Setting the ionisation energy of AlGaSbAs (Cm) by adjusting the thickness of a film with (010) faces

We want the thickness of a film with (010) faces at which AlGaSbAs (Cm) has an ionisation energy of 4.84 eV, give or take 0.02 eV, and find it with PBE in VASP. The runs are restricted to 4.2, 6.3, 8.4 and 10.5 Å. No other settings can be used.

At 8.4 Å, the first value obtained is 4.93 eV. The value is too high, but one run alone does not tell us which way to move. A second run at 4.2 Å gives 5.34 eV. The direction was wrong. A run on the other side, at 10.5 Å, gives 4.85 eV. This meets the target of 4.84 eV within the tolerance, so no further runs are needed.